Searching among crystals with the rock-salt structure for a crystal with a given electronic permittivity

I search 9 crystals with the rock-salt structure for an electronic permittivity of 2.846, allowing 0.100. One candidate at a time, I compute the electronic permittivity with AM05 in VASP 6.6.1. From earlier calculations, the candidates have the following band gaps.

| candidate | band gap (eV) |
|---|---|
| CaS | 2.237 |
| AlN | 4.596 |
| SrO | 3.228 |
| NaBr | 4.143 |
| KCl | 5.152 |
| MgS | 2.776 |
| CaO | 3.576 |
| BaSe | 1.955 |
| NaI | 3.649 |

Among crystals with the rock-salt structure, a larger band gap has mostly gone with a lower electronic permittivity in earlier results, and this guides my choice.

I start with BaSe, whose electronic permittivity comes out as 5.348. The value is too high, so the next candidate is NaBr, with a larger band gap of 4.143 eV. It yields 2.837. The result is within the tolerance, so this is the crystal I wanted.